The transverse speed of sound of GaAs (zinc blende) depends on the share of Ga replaced by Al. We look for the setting that gives 2.848 km/s, within 0.020 km/s. Each run uses PBEsol in VASP. Only a fixed set of settings is available: 0, 25, 50, 75 and 100 %.

Run one uses 75 % and yields 3.132 km/s.

The value is too high. One run does not show which way to go, so we try 25 %. It gives 2.926 km/s.

The linear estimate from the last two runs is about 6 %. The nearest setting we can use is 0 %. The result is 2.848 km/s.

This is close enough. We end the search here.